Among 9 crystals of three elements, a crystal with a minimum direct gap of 2.011 eV within 0.060 eV is sought. The candidates are calculated one after another with SCAN in GPAW. The calculations were carried out on structures that had already been relaxed with PBEsol. The following table gives the mean atomic mass of every candidate, which is known in advance.

| candidate | structure | mean atomic mass (u) |
|---|---|---|
| PbTiO3 | cubic perovskite | 61 |
| Na3SbS4 | I-43m | 40 |
| AlInO3 | R3 | 38 |
| GaAgSe2 | I-42d | 84 |
| ScInN2 | Pm | 47 |
| Al2BAs3 | P3m1 | 48 |
| Al2HgTe4 | I-4 | 109 |
| CsCuO | Cmcm | 71 |
| CdHg2Te3 | C2 | 149 |

In earlier results for crystals of three elements, crystals with a higher mean atomic mass were mostly found to have a smaller minimum direct gap, and this was taken into account in choosing the next candidate.

Calculation of Al2HgTe4 as the first candidate yields 1.445 eV.

The value is too low, and GaAgSe2, having a lower mean atomic mass of 84 u, is therefore examined. It gives 0.661 eV.

The result for GaAgSe2 moved away from the target, contrary to the rule of thumb, so the mean atomic mass alone does not decide the outcome. The search is nevertheless continued. To raise the result, a crystal with a lower mean atomic mass is selected: Na3SbS4 (40 u). Its calculation yields 2.183 eV.

The last two results, joined by a straight line, indicate a mean atomic mass of approximately 45 u. The candidate closest to this, ScInN2 (47 u), gives 2.045 eV.

This crystal is therefore the one that was sought, and the search was concluded after four runs.